### Determination of the biaxial strain in the (001) plane that yields a prescribed mean nearest-neighbour distance in MgZnHgTe3 (Imm2)

A sequence of runs with SevenNet-l3i5+D3(BJ) in SevenNet 0.13.0 is carried out to identify the biaxial strain in the (001) plane at which the mean nearest-neighbour distance of MgZnHgTe3 (Imm2) equals 2.7197 Å within 0.0010 Å. The settings considered here are restricted to -2, -1, 0, +1 and +2 %.

Starting at +2 %, the calculation gives 2.7318 Å. It is known that stretching a crystal usually moves its atoms apart. With the current value too high, the calculation was therefore repeated at +1 %, which yielded 2.7260 Å. From a straight line through the two most recent results, the target is expected at about -0.1 %. The run is made at 0 %, the nearest available setting, and gives 2.7203 Å. The result is therefore sufficiently close to the target of 2.7197 Å, and no further runs were needed.

The following table gathers every run reported here, in order of execution.

| strain (%) | mean nearest-neighbour distance (Å) |
|---|---|
| 2 | 2.7318 |
| 1 | 2.7260 |
| 0 | 2.7203 |